Finding the biaxial strain in the (001) plane that gives Ta5Si3 (I4/mcm) the strain normal to the plane we want

Which biaxial strain in the (001) plane gives Ta5Si3 (I4/mcm) a strain normal to the plane of 0.612 %, to within 0.100 %? We find out by calculating with PET-OMat-S in UPET 0.3.1. The settings we can actually compute are -1.6, -0.8, +0.8 and +1.6 %, and that is the full list.

At +1.6 %, our first calculation gives −1.141 %.

Right now we are too low. Here the physics helps: a crystal that is stretched in a plane usually gets thinner across it. That points us to −0.8 %, which gives 0.556 %.

We are within the tolerance now, so we can stop. In total it takes two runs.